The target is a density of 7.10 g/cm³ for Ni3Sn2S2 (R-3m), with a tolerance of 0.01 g/cm³. The setting varied is biaxial strain in the (10-10) plane, and each point is calculated with PBEsol in VASP 6.6.1. Only -1, -0.5, 0, +0.5 and +1 % can be used as settings for the runs.

At 0 %, the first calculation yields 7.17 g/cm³. The value so far is too high. Since stretching a crystal usually lowers its density, the next run uses +0.5 %, which gives 7.14 g/cm³. A straight line through the last two results puts the target near +1.17 %. We run the nearest available setting, +1 %, and get 7.10 g/cm³. The tolerance is met, and the search concludes.